For BeSiN2 (I-42d), which strain along [001] under uniaxial stress gives a volume per atom of 8.442 Å³, within 0.006 Å³? We answer this with calculations in MACE, using MACE-MPA-0. Runs are possible at -1.6, -0.8, 0, +0.8 and +1.6 % and at no other settings.

We begin at +1.6 %, which gives 8.522 Å³. As things stand the result is too high. We know that stretching a crystal usually gives it more volume, and this points towards +0.8 %. That setting gives 8.493 Å³. From the last two runs, a linear estimate places the target near -0.61 %. The run at -0.8 %, the nearest available, yields 8.438 Å³. This is within the tolerance of the target, and the search is complete.